The question is which of 8 crystals that contain copper has a maximum zone-centre phonon frequency without LO shift of 304 cm⁻¹, within 6 cm⁻¹. We calculate the maximum zone-centre phonon frequency without LO shift for one candidate at a time, with r2SCAN+rVV10 in VASP.

We already know the mean atomic mass of all candidates, as listed here.

```json
[
  {"candidate": "CuCl2 (C2/m)", "mean atomic mass (u)": 44.8},
  {"candidate": "Cu2ReCl6 (R-3)", "mean atomic mass (u)": 58.4},
  {"candidate": "InCuAgPd (F-43m)", "mean atomic mass (u)": 98.2},
  {"candidate": "GaCuS2 (P4/mmm)", "mean atomic mass (u)": 49.3},
  {"candidate": "CuI (P4/nmm)", "mean atomic mass (u)": 95.2},
  {"candidate": "CuBr (P4/nmm)", "mean atomic mass (u)": 71.7},
  {"candidate": "CuSe (P4/nmm)", "mean atomic mass (u)": 71.3},
  {"candidate": "CuBr2 (CdI2 type)", "mean atomic mass (u)": 74.5}
]
```

Previous results for crystals that contain copper suggest a rule we can use here: a higher mean atomic mass mostly comes with a lower maximum zone-centre phonon frequency without LO shift. We pick candidates accordingly. For CuBr2, the first candidate, the maximum zone-centre phonon frequency without LO shift is 175 cm⁻¹. That is too low, so a crystal with a lower mean atomic mass is next: CuCl2, with a mean atomic mass of 44.8 u. It gives 304 cm⁻¹. Hence this crystal is the one we set out to find, and the search ends.